### A crystal with a set density of states near the Fermi level among films with (11-20) faces

Candidates: 9 films with (11-20) faces. Wanted: a density of states near the Fermi level of 0.687 states/eV per atom, tolerance 0.020 states/eV per atom. The density of states near the Fermi level is computed candidate by candidate with PBEsol in Quantum ESPRESSO 7.5. For each candidate, the mean nearest-neighbour distance is already known from earlier calculations. The values are:

\begin{tabular}{lrrr}
\hline
candidate & crystal structure & film & mean nearest-neighbour distance (Å) \\
\hline
Y(11-20) & hcp & 7.2 Å & 3.395 \\
Zr3Hf(11-20) & P-6m2 & 7.9 Å & 3.000 \\
Nb3Mo2N5(11-20) & – & 7 Å, Mo at the surface & 2.114 \\
SrAl2(11-20) & P6/mmm & 9.3 Å & 2.886 \\
NiMoP2(11-20) & P6\_3/mmc & 8.3 Å & 2.259 \\
FePd(11-20) & R-3m & 8.0 Å & 2.532 \\
Ni2Ge(11-20) & P6\_3/mmc & 4.0 Å & 2.417 \\
TaMoCN(11-20) & P3m1 & 8.7 Å & 2.095 \\
CrPtTe2(11-20) & P-3m1 & 6.2 Å & 2.670 \\
\hline
\end{tabular}

The search relies on earlier results for films with (11-20) faces. In these, the density of states near the Fermi level is mostly higher where the mean nearest-neighbour distance is larger. Zr3Hf(11-20) is calculated first. It gives 1.028 states/eV per atom. The value is too high, so the search moves to a smaller mean nearest-neighbour distance. CrPtTe2(11-20) has 2.670 Å, and its result is 0.658 states/eV per atom. The value is too low, so the search moves to a larger mean nearest-neighbour distance. SrAl2(11-20) has 2.886 Å, and its result is 0.722 states/eV per atom. Search ended without a match. From the results so far and the search rule, the wanted crystal should have a mean nearest-neighbour distance between 2.670 Å and 2.886 Å. No untried candidate has a mean nearest-neighbour distance in that range. Closest result: CrPtTe2(11-20), at 0.658 states/eV per atom.